**Selecting among films with (001) faces by electron affinity**

Which of 12 films with (001) faces has an electron affinity of 3.523 eV, within 0.200 eV? To answer this, the electron affinity is calculated with PBE+D3(BJ) in VASP for one candidate after another. The calculations were performed on crystal structures previously relaxed with PBEsol.

For each candidate, the band gap has been calculated before. These values are collected in the table below.

| candidate | crystal structure | film | band gap (eV) |
|---|---|---|---|
| SiGeSn(001) | C2/m | 5.3 Å, H-capped | 1.292 |
| Ge(001) | diamond | 10.0 Å, H-capped | 1.113 |
| Na3AlP2(001) | Ibam | 9.0 Å | 1.046 |
| SrMgO2(001) | Pnma | 10.8 Å | 2.884 |
| Na3PS4(001) | I-43m | 10.4 Å | 2.508 |
| GeSnO4(001) | P2_1/c | 7.4 Å | 0.937 |
| BeO(001) | P4_2/mnm | 12.1 Å | 5.518 |
| ZnO(001) | rock salt | 8.5 Å | 0.815 |
| KClO4(001) | Pnma | 3.6 Å | 5.529 |
| SiO2(001) | P4_32_12 | 7.0 Å | 3.518 |
| SiGeO4(001) | C2 | 12.7 Å | 2.872 |
| SnO2(001) | rutile | 8.0 Å | 0.546 |

For films with (001) faces, earlier results indicate that the electron affinity is mostly smaller where the band gap is larger. The choice of candidates follows this trend. We start with ZnO(001), which gives 4.270 eV. The result is above the target. We therefore move to a crystal with a larger band gap, namely SiGeSn(001) (1.292 eV), which gives 3.627 eV. That value is close enough to 3.523 eV, so this crystal is the one sought, found after two runs.